For 11 crystals that contain lithium, the band gap is calculated successively with PBEsol in FLEUR until one is found with a value of 5.704 eV, within 0.100 eV. Structural relaxation preceded these calculations and was performed with HSE06. Each candidate's mean atomic mass has been determined previously and is shown below.

<table>
<tr><th>candidate</th><th>structure</th><th>mean atomic mass (u)</th></tr>
<tr><td>Li6NCl3</td><td>P-3m1</td><td>16.2</td></tr>
<tr><td>Li2GeTe3</td><td>Imm2</td><td>78.2</td></tr>
<tr><td>LiInSe2</td><td>R-3m</td><td>69.9</td></tr>
<tr><td>Li4NF</td><td>R-3m</td><td>10.1</td></tr>
<tr><td>Li2O</td><td>Pnma</td><td>10.0</td></tr>
<tr><td>LiInO2</td><td>R-3m</td><td>38.4</td></tr>
<tr><td>LiAl3Ag2Te6</td><td>P31m</td><td>89.1</td></tr>
<tr><td>LiScO2</td><td>R-3m</td><td>21.0</td></tr>
<tr><td>Li4BrN</td><td>R-3m</td><td>20.3</td></tr>
<tr><td>K5Li3O4</td><td>P-43m</td><td>23.4</td></tr>
<tr><td>LiGaO2</td><td>R-3m</td><td>27.2</td></tr>
</table>

In crystals that contain lithium, a higher mean atomic mass has usually been associated with a smaller band gap. This observation, limited to crystals that contain lithium, guides the order in which candidates are examined.

The initial candidate, Li4BrN, gives a value of 1.728 eV.

As the result is too low, Li2O is chosen next, its mean atomic mass of 10.0 u being lower. It produces 5.721 eV.

Accordingly, this is the crystal sought, and no further candidates need to be examined.